Setting the mean nearest-neighbour distance of Ge2N2O (Cmc2_1) through the share of Ge replaced by Si

Goal: the share of Ge replaced by Si at which Ge2N2O (Cmc2_1) has a mean nearest-neighbour distance of 1.7160 Å, within 0.0070 Å. Calculations with PBEsol in VASP 6.6.1. Runs are possible only at 0, 25, 50, 75 and 100 %.

First run at 25 %: 1.7347 Å. The value is above target. One run does not show which way to go, so 0 % is tried next, giving 1.7900 Å. The step went the wrong way, so next is 50 % on the other side: 1.6987 Å. 25 % and 50 % are neighbouring settings, and the target of 1.7160 Å falls between their results, yet neither result is within tolerance. The search ends without a match. The closest result is 1.6987 Å, for 50 %. Linear interpolation puts the target at about 38 %.